We search for the pressure that brings the lattice parameter c of TiO2 (I4_1/amd) to 9.4035 Å, within 0.0100 Å, using Buckingham calculations in LAMMPS 22 Jul 2025. The available settings are limited to 0, 2.5, 5 and 7.5 GPa.

A first run at 0 GPa gives 9.5682 Å. The value so far is too high. Since pressure usually shortens the lattice parameters, the next setting is 2.5 GPa, which gives 9.4816 Å. A straight line through the last two runs reaches the target at about 4.8 GPa. The nearest available setting, 5 GPa, gives 9.3967 Å. This lies within the tolerance, and the search is complete.